**Selecting from crystals of space group P4/mmm by elastic constant C44**

Calculations with PET-OMAD-S in UPET 0.3.1 were made, one candidate at a time, to find which of 12 crystals of space group P4/mmm reached an elastic constant C44 of 20.16 GPa, within 3.00 GPa.

Values of the volume per atom for all candidates came from earlier calculations and are shown below.

| candidate | volume per atom (Å³) |
|---|---|
| Sn2SeS | 25.008 |
| Cs2CdSnCl6 | 30.816 |
| SrAuO2 | 14.763 |
| Sr2VInO6 | 12.741 |
| Al3NiCu2 | 12.463 |
| ZnHgS2 | 18.169 |
| Li2MgBi | 20.496 |
| Ta2Al5Pt | 15.758 |
| InAg6Au | 17.188 |
| Cs2GeSnCl6 | 30.905 |
| InTlSeS | 24.022 |
| GaAgTeSe | 21.986 |

In selecting candidates, I relied on the trend found earlier for crystals of space group P4/mmm: those with a larger volume per atom mostly showed a lower elastic constant C44.

1. First, InAg6Au was calculated, with a result of 45.28 GPa.
2. As the result lay above the target, InTlSeS was taken next for its larger volume per atom of 24.022 Å³, and it gave 14.37 GPa.
3. A linear estimate from the last two results put the target near a volume per atom of 22.742 Å³. The closest remaining candidate was GaAgTeSe (21.986 Å³), which gave 18.17 GPa.

This crystal therefore matched the target of 20.16 GPa, and the search was complete after three runs.